Which share of I replaced by Cl brings the longitudinal speed of sound of CuI (zinc blende) to 3.623 km/s, within 0.040 km/s, can be answered with PBEsol calculations in VASP 6.6.1, and that is what was done here. Keep in mind that the available settings are limited to 0, 25, 50, 75 and 100 %.

The search begins at 0 %, which gives 3.442 km/s. The first run used the setting at the very end of the range, and its result was too low, so the search continued with the settings on the only side left, beginning with 50 %. It gave 3.627 km/s. That falls within the tolerance, so no further runs are needed.